Among 10 crystals of space group P1 that contain oxygen, one with a band gap of 4.28 eV within 0.07 eV is sought. r2SCAN calculations in the unnamed plane-wave code treat one candidate at a time.

Known mean nearest-neighbour distance of the candidates, from earlier calculations:

| candidate | mean nearest-neighbour distance (Å) |
|---|---|
| Na2H6SeSO10 | 1.3433 |
| Sc7Ga5Ge6O30 | 1.8442 |
| YAl6InO12 | 1.8200 |
| Ta3VO10 | 1.8340 |
| Ti3GeN4O2 | 1.8165 |
| Si3GeSeN4O | 1.7652 |
| Si3SnO8 | 1.6417 |
| ScAlGa2O6 | 1.8514 |
| YInSiGeO7 | 1.7683 |
| Al2Ga2SiGeO10 | 1.7475 |

Among crystals of space group P1 that contain oxygen, a larger mean nearest-neighbour distance has mostly gone with a smaller band gap in earlier results. The choice of the next candidate relies on this, within crystals of space group P1 that contain oxygen only. First candidate: Sc7Ga5Ge6O30, giving 4.02 eV. This is too low, so a crystal with a smaller mean nearest-neighbour distance is next: Ti3GeN4O2, with 1.8165 Å. It gives 2.65 eV. Contrary to the rule of thumb, Ti3GeN4O2 moves the result away from the target, which shows that the mean nearest-neighbour distance is not the only factor. The search continues. The next candidate, Si3SnO8, has a smaller mean nearest-neighbour distance of 1.6417 Å and gives 4.38 eV. Too high: the search moves to a larger mean nearest-neighbour distance, choosing Al2Ga2SiGeO10 (1.7475 Å). The result is 4.25 eV. This matches the target of 4.28 eV within the tolerance, so the crystal is the one looked for.